Among 11 crystals of space group P2_1/c, we looked for a crystal with a band gap of 1.48 eV, within 0.10 eV. Each candidate was calculated separately with PBE+D3(BJ) in VASP 6.6.1. All structures used here had first been relaxed with PBE. The known mean atomic mass of each candidate is given below.

| candidate | mean atomic mass (u) |
|---|---|
| ZnGeN2 | 41.51 |
| K3GaTe3 | 81.40 |
| K3GaS3 | 40.46 |
| GeSnO4 | 42.56 |
| ZnSiN2 | 30.37 |
| CuAgS2 | 58.88 |
| RbPH2O4 | 22.81 |
| CsBi | 170.94 |
| BaGa2As2 | 85.32 |
| SiGeO4 | 27.45 |
| K3GaSe3 | 60.56 |

Earlier results for crystals of space group P2_1/c showed that those with a higher mean atomic mass mostly had a smaller band gap, and this guided the choice of candidates. We started with CuAgS2, which gave 0.00 eV. The value fell short of the target, so the search turned to a crystal with a lower mean atomic mass, RbPH2O4 at 22.81 u. The result was 5.16 eV. A linear estimate from the last two results placed the target near a mean atomic mass of 48.53 u. The closest remaining candidate was GeSnO4 (42.56 u), which gave 0.76 eV. A straight line through the last two results put the target at a mean atomic mass of about 39.33 u. Of the candidates left, K3GaS3 came nearest, at 40.46 u, and it gave 2.67 eV. Because the last result was too high, ZnGeN2, with a higher mean atomic mass of 41.51 u, was calculated next and gave 1.48 eV. This crystal met the requirement, and no further candidates were checked.